I have 11 crystals of two elements to choose from, and I want one with a maximum zone-centre phonon frequency without LO shift of 130.9 cm⁻¹ within 20.0 cm⁻¹. I compute the maximum zone-centre phonon frequency without LO shift for one candidate at a time, with WC in GPAW 26.7.0. The candidates are listed below with their known values of mean atomic mass.

```
candidate   structure  mean atomic mass (u)
LaO         rock salt                  77.5
CdO          wurtzite                  64.2
PdTe        rock salt                 117.0
VB2            P6/mmm                  24.2
LaAl6           Pm-3m                  43.0
LaTe        rock salt                 133.3
Na3Au           Fm-3m                  66.5
CdAg        CsCl type                 110.1
Ag3P        ReO3 type                  88.6
HfN         rock salt                  96.2
NbRh3      Cu3Au type                 100.4
```

I used a trend from earlier results for crystals of two elements. Those with a higher mean atomic mass mostly have a lower maximum zone-centre phonon frequency without LO shift.

I started with LaAl6. Its maximum zone-centre phonon frequency without LO shift comes out as 582.5 cm⁻¹. Above target, so the next candidate is NbRh3, with a higher mean atomic mass of 100.4 u. It gives 218.1 cm⁻¹. A straight line through the last two results puts the target at a mean atomic mass of about 114.1 u. Of the remaining candidates, PdTe comes nearest (117.0 u), and it gives 143.1 cm⁻¹. With this result, I have found the crystal I was looking for, after three runs.